**Selecting from crystals that contain barium by their linear thermal expansion coefficients at 300 K**

The task is to find, among 14 crystals that contain barium, one whose linear thermal expansion coefficient at 300 K is 17.13 ×10⁻⁶/K within 0.70 ×10⁻⁶/K. Candidates are calculated one by one with PBEsol, using VASP. For every candidate the shear modulus is already known from earlier calculations. The table below collects these values.

| candidate | structure | shear modulus (GPa) |
|---|---|---|
| Ba2Mg4Bi3As | Cm | 25 |
| Ba4Se3S | Pm-3m | 24 |
| Ba2BrN | R-3m | 19 |
| Ba2TiNbO6 | Fm-3m | 107 |
| BaAuAs | P6_3/mmc | 33 |
| BaMo2PbO8 | I-4 | 23 |
| BaO | NiAs type | 30 |
| BaSi2 | CdI2 type | 40 |
| BaAgAs | P-6m2 | 31 |
| BaPbF4 | P4/mmm | 25 |
| BaS | rock salt | 26 |
| BaLiSb | P6_3/mmc | 25 |
| BaSb2O6 | P-31m | 42 |
| BaCl2 | Pnma | 13 |

Previous results for crystals that contain barium indicate that a higher shear modulus mostly comes with a smaller linear thermal expansion coefficient at 300 K. Candidates are chosen with this in mind. The first candidate is BaAuAs, whose linear thermal expansion coefficient at 300 K comes out at 14.59 ×10⁻⁶/K. Below the target as it is, this result calls for a crystal with a lower shear modulus. The choice falls on BaMo2PbO8, with 23 GPa, which gives 16.19 ×10⁻⁶/K. Fitting a straight line to the last two results gives about 17 GPa as the shear modulus for the target. With 19 GPa, Ba2BrN is the nearest candidate left, and it comes out at 16.66 ×10⁻⁶/K. That matches the target of 17.13 ×10⁻⁶/K within the tolerance, so this is the crystal that was looked for.